## Biaxial strain in the (001) plane required for a specified density in MnFe3Ni12 (P4/mmm)

For MnFe3Ni12 (P4/mmm), the biaxial strain in the (001) plane is varied until the density equals 9.15 g/cm³ within 0.01 g/cm³. Each run is a PBEsol calculation in the unnamed plane-wave code. The set of permitted settings is -1.6, -0.8, 0, +0.8 and +1.6 %. Runs outside this set are not possible.

At 0 %, the first result is 9.01 g/cm³.

Value so far: too low. Known behaviour: stretching a crystal usually lowers its density. Next setting: −1.6 %, result 9.15 g/cm³.

This meets the target. Final setting: −1.6 %. Final value: 9.15 g/cm³. Runs used: two runs.